### Screening crystals of four elements by formation energy

Among 8 crystals of four elements, we look for a formation energy of −0.39 eV/atom, with a tolerance of 0.05 eV/atom. The formation energy is calculated with PBEsol in VASP, one crystal after another. The known mean atomic mass of each candidate is given in the following table.

\begin{tabular}{lrr}
\hline
candidate & structure & mean atomic mass (u) \\
\hline
GaIn3SbP3 & Amm2 & 78.6 \\
HfPd6Si3Ge3 & P-6m2 & 86.1 \\
Zr2HfSiO8 & Cm & 43.1 \\
CsRbPbCl6 & F-43m & 70.9 \\
ZrSi2GeS8 & I-4 & 39.7 \\
AlIn2Sb2N & I-4m2 & 85.7 \\
Zr4CrC2N3 & I4/mmm & 48.3 \\
Ta2NbAs2P & Pm & 105.9 \\
\hline
\end{tabular}

Earlier work on crystals of four elements shows that their formation energies mostly grow with their mean atomic masses, so the mean atomic mass of a candidate is a fair guide to its formation energy.

1. First we calculate Ta2NbAs2P and obtain −0.28 eV/atom.
2. We need a lower value, so we choose HfPd6Si3Ge3 with its lower mean atomic mass of 86.1 u. It gives −0.41 eV/atom.

So this is the crystal that matches the target of −0.39 eV/atom, and the search ends.